**Setting the mean nearest-neighbour distance of Sn4TeSe2S (Pmm2) by adjusting the biaxial strain in the (001) plane**

Which biaxial strain in the (001) plane brings the mean nearest-neighbour distance of Sn4TeSe2S (Pmm2) to 2.9063 Å, give or take 0.0020 Å? The calculations below, done with LDA in SIESTA, settle it. Settings other than -2, -1, 0, +1 and +2 % could not be run, so only those values are covered.

I began at 0 % and got 2.9109 Å. Given that stretching a crystal usually moves its atoms apart and that the result is too high, -2 % is next. That run returned 2.8909 Å. With the target bracketed by -2 % and 0 %, a run at -1 % follows, giving 2.9005 Å. The search ends without a match. Results for -1 % and 0 % bracket 2.9063 Å, yet both miss the tolerance. Of the two, 0 % is closer (2.9109 Å). A linear estimate puts the target at about -0.4 %.